PET-OMat-S+D3(BJ) calculations in UPET are used to find at which pressure the density of Si4GeSnO12 (C2) equals 3.586 g/cm³, within 0.030 g/cm³. Calculations can be carried out only at the following settings: 0, 2, 4 and 8 GPa.

The search starts at 8 GPa, which gives 3.998 g/cm³. At this stage the value is too high. Given that pressure raises the density, 2 GPa is the setting to try next, and it gives 3.571 g/cm³. That result lies within the tolerance, so the search stops here after two runs. For exactly 3.586 g/cm³, interpolation between runs gives about 2.21 GPa.